## Searching among crystals of space group Amm2 for a given formation energy

Among 12 crystals of space group Amm2, the search is for a crystal with a formation energy of −2.5358 eV/atom, within 0.0900 eV/atom, and the candidates are taken one by one and calculated with r2SCAN using VASP 6.6.1.

As a starting point, the table below collects the mean nearest-neighbour distance of each candidate, as obtained in earlier calculations.

```
candidate      mean nearest-neighbour distance (Å)
HfTi3N2                                      2.104
Ba2TiPbO6                                    2.136
TaNb5C6                                      2.267
NbWSi2Ge2                                    2.668
Ba4Bi2PN                                     3.004
Ta2NbTl3B2O12                                1.852
IrMoO5                                       1.885
GaIn3Sb3As                                   2.702
ZnCdCu4Ge2Se8                                2.418
K2PtI3Br                                     2.807
HfTiGe2O6                                    1.898
LiNi3Cu3Sn                                   2.510
```

For crystals of space group Amm2, earlier results indicate that a larger mean nearest-neighbour distance mostly comes with a higher formation energy. This relation is used to direct the search. The first crystal calculated is HfTi3N2, which gives −1.4445 eV/atom. Because the value exceeds the target, Ta2NbTl3B2O12 is tried next, since its mean nearest-neighbour distance of 1.852 Å is smaller. It returns −2.5069 eV/atom. The search therefore ends with this crystal, which matches the target of −2.5358 eV/atom after two runs.